Matching a wanted volume per atom among crystals that contain oxygen

There are 10 crystals that contain oxygen to choose from. We want one with a volume per atom of 12.03 Å³, give or take 0.20 Å³. Each candidate is calculated in turn with LDA in VASP. The mean atomic mass of every candidate is already known. The table lists it.

| candidate | structure | mean atomic mass (u) |
|---|---|---|
| ZrGeO3 | cubic perovskite | 42.37 |
| Li2TaVO6 | R3 | 34.18 |
| InHO2 | Pa-3 | 36.96 |
| LaCuO2 | R-3m | 58.61 |
| SrAs2O6 | P-31m | 37.05 |
| Sr2CdWO6 | I4/m | 56.75 |
| TiMnPb2O6 | P4/mmm | 61.32 |
| HfO2 | rutile | 70.16 |
| Cu2O3 | Pn-3m | 35.02 |
| TaAlO4 | Cmmm | 45.32 |

Earlier results for crystals that contain oxygen show a pattern. Those with a higher mean atomic mass mostly have a larger volume per atom. This guides the choice of the next candidate. TiMnPb2O6 comes first. It gives 11.29 Å³. To bring the value up, we need a higher mean atomic mass. HfO2 has 70.16 u and gives 12.09 Å³. So the search has found its crystal. It took two runs.